Task: find the pressure at which the lattice parameter a of Sr2HfSnO6 (Fm-3m) reaches 8.206 Å, within 0.005 Å. Each run calculates the lattice parameter a with PBE in SIESTA 5.4.2. Calculations can be run at 0, 2, 4 and 6 GPa and at no other settings.

Run 1 at 0 GPa: 8.276 Å.

The current value is too high. Since pressure usually shortens the lattice parameters, the next run uses 4 GPa, which gives 8.207 Å.

The tolerance is met, which completes the search after two runs.